The question is at which pressure the mean nearest-neighbour distance of Pd4SiGe3 (P2_1/m) reaches 2.447 Å, within 0.002 Å. It is answered by calculations with PBEsol in the unnamed plane-wave code. At settings other than 0, 3, 6, 9 and 12 GPa, no runs could be done.

At 0 GPa, the first calculation yields 2.473 Å. The current result is too high, and pressure usually brings the atoms closer together. This fixes the side on which the next setting is chosen. At 3 GPa the calculation gives 2.464 Å. A straight line through the last two runs reaches the target at about 8.7 GPa. The nearest available setting is 9 GPa, which gives 2.447 Å. This lies within the tolerance, and the search ends after three runs.